## Which strain along [001] under uniaxial stress gives Ni7PdSi4Ge4 (Pm) the wanted volume per atom

We searched for the strain along [001] under uniaxial stress that gave Ni7PdSi4Ge4 (Pm) a volume per atom of 12.888 Å³, within 0.005 Å³. The calculations used PBEsol in the unnamed plane-wave code. We could run the calculations at -0.8, 0, +0.8 and +1.6 % and at no other settings.

At 0 %, the first run gave 12.830 Å³.

So far the result was too low. It is known that stretching a crystal usually gives it more volume. That pointed to +0.8 % as the next setting. The run gave 12.858 Å³.

Fitting a straight line to the last two points gave about +1.66 %. At +1.6 %, the nearest available setting, the value was 12.888 Å³.

That met the tolerance. The search was over after three runs.